For Sb2S3 (single layer), the aim is to find the strain along a shortest lattice vector under uniaxial stress at which the minimum direct gap comes to 0.930 eV within 0.005 eV. Calculations with PBEsol, carried out in VASP, settle the matter. The calculations, however, can be carried out only at the settings 0, +1.2, +2.4 and +4.8 %, and the answer must therefore be sought among these values.

We begin at 0 %, where the calculation gives 0.940 eV. The search began at an end of the available settings, where the result proved too high. With every remaining option on the opposite side, the natural next step was +1.2 %, and it produced 0.928 eV. With this value inside the tolerance, the search comes to an end. An interpolation between the runs places the point of exactly 0.930 eV at about +1.00 %.